## The volume per atom of Ti3NiSi4 (Pm) as a function of the biaxial strain in the (100) plane

Using MACE with MACE-MPA-0, we search for the biaxial strain in the (100) plane at which the volume per atom of Ti3NiSi4 (Pm) equals 13.988 Å³ to within 0.030 Å³. We are restricted here to a fixed set of settings, namely -4.5, -3, -1.5 and 0 %.

A first run at -4.5 % gives a value of 13.495 Å³.

We know that stretching a crystal usually gives it more volume. With the current value too low, this points to -1.5 % as the next setting, and the run there gives 13.788 Å³.

A straight line through the last two runs reaches the target at about +0.5 %. The nearest setting available is 0 %, which gives 14.004 Å³.

This value is close enough to the target, so the search is finished.